The aim is to find, among 11 crystals that contain barium, a crystal whose bulk modulus is 86 GPa to within 5 GPa. Each candidate is calculated in turn with PET-OMAD-S+D3(BJ) using UPET.

Here are the values of volume per atom for the candidates, all from earlier calculations:

| candidate | volume per atom (Å³) |
|---|---|
| BaTiO3 (cubic perovskite) | 12.296 |
| BaHfS3 (P4mm) | 23.511 |
| BaNa2S2 (P-3m1) | 25.266 |
| Ba2TiSnO6 (Fm-3m) | 13.019 |
| K2BaS2 (P-3m1) | 30.188 |
| BaCl2 (CdI2 type) | 34.920 |
| BaCl2 (fluorite) | 30.651 |
| BaSnO3 (cubic perovskite) | 13.774 |
| BaSeS (Cc) | 28.780 |
| BaSrZnMoO6 (F-43m) | 12.505 |
| BaAg2S2 (P-3m1) | 21.922 |

Earlier results for crystals that contain barium show that those with a larger volume per atom mostly have a lower bulk modulus, which helps guide the choice of the next candidate. Starting with BaSnO3, the calculation gives 158 GPa. As the result lies above the target, the search continues with BaHfS3, where the volume per atom is larger at 23.511 Å³, and obtains 84 GPa. Since this meets the target value 86 GPa, the search is finished.